### Target volume per atom for Te2SeO9 (P-3m1) and the pressure that gets there

The question is at what pressure the volume per atom of Te2SeO9 (P-3m1) reaches 12.157 Å³, to within 0.070 Å³. It is answered by calculations with PET-OMat-S in UPET 0.3.1. For reference, the available settings are 0, 4, 8, 12 and 16 GPa, and no others.

Starting at 4 GPa, the result is 13.051 Å³. 8 GPa was chosen next because pressure lowers the volume per atom and the last value was too high. It comes out at 12.704 Å³. A straight line through the last two runs reaches the target at about 14.3 GPa. The nearest setting available is 16 GPa, which gives 12.155 Å³. That is near enough to 12.157 Å³. Search finished after three runs.